Our target is a lattice parameter c of 9.68 Å for NaNbSb2O6 (P4mm), within 0.01 Å. We vary the pressure and calculate each setting with MACE-MPA-0+D3(BJ) in MACE 0.3.16. The answer has to come from a fixed set of settings, because runs are possible only at 0, 1, 2 and 4 GPa.

Our first setting is 0 GPa. It gives 9.76 Å. The value so far is too high. Since pressure usually shortens the lattice parameters, we move to 2 GPa, which gives 9.62 Å. A straight line through the last two runs reaches the target at about 1.1 GPa. The nearest available setting is 1 GPa, which gives 9.68 Å. This is within the tolerance, so the search stops here.